Which of 8 crystals of space group Amm2 that contain tungsten comes to a formation energy of 0.15 eV/atom, within 0.01 eV/atom, is found by calculating the candidates one after another with PBE in CP2K. Each candidate comes with a known mean atomic mass, as listed here.

\begin{tabular}{lr}
\hline
candidate & mean atomic mass (u) \\
\hline
CoWSi & 90.3 \\
NbWSi2Ge2 & 79.7 \\
WSiGe & 94.9 \\
Zr3Zn4W3 & 108.7 \\
TaWSi3Ge & 86.9 \\
NbWSi3Ge & 72.3 \\
VWSi3Ge & 65.3 \\
WGeO5 & 48.1 \\
\hline
\end{tabular}

Among crystals of space group Amm2 that contain tungsten, a higher mean atomic mass has mostly gone together with a higher formation energy in earlier results, and the search makes use of this.

First in line is NbWSi2Ge2, with a result of -0.18 eV/atom. This is too low, so the next candidate should have a higher mean atomic mass: TaWSi3Ge, with 86.9 u. It gives -0.26 eV/atom. The rule of thumb does not hold for TaWSi3Ge, whose result moved away from the target. Other things besides the mean atomic mass matter, so the search continues. To bring the value up toward the target, we take Zr3Zn4W3, with a higher mean atomic mass of 108.7 u. Its result is 0.16 eV/atom. With this, the target of 0.15 eV/atom is met within the tolerance, and the search among the crystals is over.